At which biaxial strain in the (001) plane does the volume per atom of Nb3Si (I-4) come to 16.93 Å³, within 0.02 Å³? I answered this with SevenNet-0 calculations in SevenNet 0.13.0. Runs can be done at -2.25, -1.5, -0.75 and 0 % and at no other setting.

The first run, at 0 %, gave 17.24 Å³.

The value so far is too high. Since stretching a crystal usually gives it more volume, I moved to -1.5 %, which gave 17.04 Å³.

A linear estimate from the last two runs points to about -2.32 %. I used -2.25 %, the closest available setting, and it gave 16.92 Å³.

Since this lies within the tolerance, no further runs were needed. The search took three runs in total.

I collect all the runs from this section in the following table, in the order in which they were made.

| strain (%) | volume per atom (Å³) |
|---|---|
| 0 | 17.24 |
| -1.5 | 17.04 |
| -2.25 | 16.92 |